**Required biaxial strain in the (001) plane for a target lattice thermal conductivity at 300 K in ZnS (zinc blende)**

For ZnS (zinc blende), which biaxial strain in the (001) plane gives a lattice thermal conductivity at 300 K of 38.3 W/(m K) within 0.7 W/(m K)? Calculations with PET-OMat-S in UPET 0.3.1 answer this. Runs are possible at -1.5, 0, +1.5 and +3 % only.

First run, at 0 %: 34.2 W/(m K). Too low. The direction is not yet known. A probe at +3 % gives 23.6 W/(m K). The last two points, joined by a straight line, hit the target near -1.2 %. Next run: -1.5 %. Result: 38.1 W/(m K). Result accepted: -1.5 %, with 38.1 W/(m K). Total: three runs.